**Searching single layers for a wanted effective hole mass**

Here it is shown how one of 12 single layers can be found with an effective hole mass within 0.060 mₑ of 0.739 mₑ. Each calculation is made with PBEsol in VASP 6.6.1 and covers a single candidate.

The table below gives the band gap for each candidate, as obtained in earlier calculations.

```
candidate,band gap (eV)
GeSn2Se4S2,0.488
PbBi2Te4,0.980
AlGaTl2Te2Se2,0.764
WMoO4,1.163
SrBiS2F,0.783
Pb3SO6,2.682
Ge5SnSe3O3,1.470
CaH2O2,3.705
Ga3P3H2,1.333
CrSiTe3,0.355
YTe2I2,1.016
ZrSnO4,2.640
```

The choice of candidates can be guided by earlier results for single layers. In those, the effective hole mass was mostly larger when the band gap was larger.

A value of 0.262 mₑ is obtained for CrSiTe3, the first candidate. The value is too low. The next candidate is therefore PbBi2Te4, whose band gap of 0.980 eV is larger, and 0.239 mₑ is found for it. For PbBi2Te4, the result moved away from the target rather than towards it. It can be seen that band gap is not the only thing that matters. The search is therefore carried on. A larger band gap should bring the value up, so Ge5SnSe3O3 is chosen, with 1.470 eV. Its result is 0.729 mₑ. Since the result is close enough to the target, 0.739 mₑ, this crystal is taken as the answer.